## Selecting among crystals of space group P4/mmm that contain iridium by their mean nearest-neighbour distance

The aim is to find, among 10 crystals of space group P4/mmm that contain iridium, a crystal whose mean nearest-neighbour distance is 2.7198 Å to within 0.0040 Å. Candidates were calculated one after another using MACE-MPA-0 in MACE.

Each candidate is listed below together with its known mean atomic mass.

\begin{tabular}{lr}
\hline
candidate & mean atomic mass (u) \\
\hline
IrRu & 146.6 \\
Fe2PdIr & 102.6 \\
TiIr2W & 154.0 \\
NiIrSn4 & 121.0 \\
InPt2Ir & 174.3 \\
TaIr2Mo & 165.3 \\
Nb2CoIr & 109.2 \\
Al2RhIr & 87.3 \\
FeCoIr6 & 158.5 \\
Ti4Au3Ir & 121.8 \\
\hline
\end{tabular}

Within crystals of space group P4/mmm that contain iridium, the mean atomic mass and the mean nearest-neighbour distance have mostly risen together in earlier results, those with a higher mean atomic mass having a larger mean nearest-neighbour distance. The next candidate is chosen accordingly.

Starting with Fe2PdIr, the result is 2.6568 Å. As the result falls short of the target, the search moves to a higher mean atomic mass. The next candidate, Ti4Au3Ir (121.8 u), yields 2.7549 Å. Linear estimate from the last two results: a mean atomic mass of about 114.9 u. The closest remaining candidate is Nb2CoIr, at 109.2 u. It gives 2.7180 Å. Since the value is within the tolerance, this crystal is identified as the one sought, and no further candidates need to be examined.